**The quasiparticle mass enhancement of crystals of space group Fm-3m and the choice of a crystal**

The task is to find which of 8 crystals of space group Fm-3m has a quasiparticle mass enhancement of 1.973, within 0.050. The quasiparticle mass enhancement is calculated with PBEsol+DMFT in w2dynamics, one candidate at a time. A word on the structures: they were relaxed with PBEsol before the calculations reported here. The DMFT results are for the paramagnetic state at 600 K.

We begin from the maximum lasting d-shell moment of the candidates, available from earlier calculations and listed below.

| candidate | max. lasting moment of a d shell (μB) |
|---|---|
| FeIr7 | 1.34 |
| CoNi7 | 1.35 |
| Co7Ni | 0.73 |
| Zn6Mo | 0.38 |
| Co7Pt | 0.92 |
| FeRu7 | 1.04 |
| Ga6Mo | 0.30 |
| Mn3Fe | 1.60 |

Earlier results for crystals of space group Fm-3m show that those with a larger maximum lasting d-shell moment mostly have a larger quasiparticle mass enhancement. This guides the choice of the next candidate. For Co7Pt, the first candidate, the calculation gives a quasiparticle mass enhancement of 2.309. This is too high, so the next candidate should have a smaller maximum lasting d-shell moment: Co7Ni, with a maximum lasting d-shell moment of 0.73 μB. It gives 2.171. A straight line through the last two results puts the target at a maximum lasting d-shell moment of about 0.46 μB. Of the remaining candidates, Zn6Mo comes nearest, at 0.38 μB, and it gives 1.247. The search therefore finishes without finding the crystal it was meant to find. From the values obtained and the rule behind the choice of candidates, one expects that crystal to have a maximum lasting d-shell moment in the range from 0.38 μB to 0.73 μB. The candidates still untried all lie outside this range. The closest value seen so far is 2.171, obtained for Co7Ni.